# Looking among crystals that contain cadmium for one with the wanted formation energy

Among 10 crystals that contain cadmium, I looked for one with a formation energy of -1.314 eV/atom to within 0.030 eV/atom. The calculations were done with r2SCAN+rVV10 in the unnamed plane-wave code, one candidate at a time. We already have the volume per atom of each candidate from earlier calculations. I have listed them here:

\begin{tabular}{lrr}
\hline
candidate & structure & volume per atom (Å³) \\
\hline
MgZnCd2O4 & Amm2 & 14.4 \\
ZnCd2S3 & Imm2 & 23.0 \\
ZnCdO2 & P-4m2 & 13.7 \\
CdCo2O4 & Pmmn & 10.4 \\
Mg2Zn3CdO6 & R3 & 12.3 \\
CdSnO2 & P2\_1/m & 16.7 \\
SrCd3O4 & Pm-3m & 13.9 \\
CdPbI4 & R-3m & 38.9 \\
Be4CdSe2S3 & R3m & 17.3 \\
MgCd2Pb3O6 & Imm2 & 17.6 \\
\hline
\end{tabular}

Earlier results for crystals that contain cadmium show that those with a larger volume per atom mostly have a higher formation energy, so I used that to guide the choice.

1. First came CdCo2O4. Its formation energy came out at -1.362 eV/atom.
2. Too low, so the search moved to a larger volume per atom. The next candidate, Mg2Zn3CdO6 with 12.3 Å³, gave -1.991 eV/atom.
3. Here the rule of thumb failed: Mg2Zn3CdO6 moved the result away from the target. Other things besides the volume per atom play a part, and the search went on. Since the result is below the target, I moved to a larger volume per atom and took ZnCd2S3 (23.0 Å³), which gave -0.892 eV/atom.
4. A linear estimate from the last two results points to a volume per atom of about 18.9 Å³. I took MgCd2Pb3O6, the nearest of those left with 17.6 Å³, and got -1.306 eV/atom.

Since that is close enough to -1.314 eV/atom, this crystal is the one the search was meant to find, and the search ends after four runs.